For MoN2 (P-6m2), which biaxial strain in the (0001) plane gives a mean nearest-neighbour distance of 1.633 Å, within 0.001 Å? I find out by running r2SCAN calculations in VASP. I can only run the calculations at 0, +0.75, +1.5 and +2.25 %, so the answer must be picked from these settings.

Starting at 0 %, I obtain 1.626 Å. With the value too low, I look at what we know: stretching a crystal usually moves its atoms apart. This points me to +1.5 %, and that run gives 1.633 Å. That is close enough to 1.633 Å, and the search ends.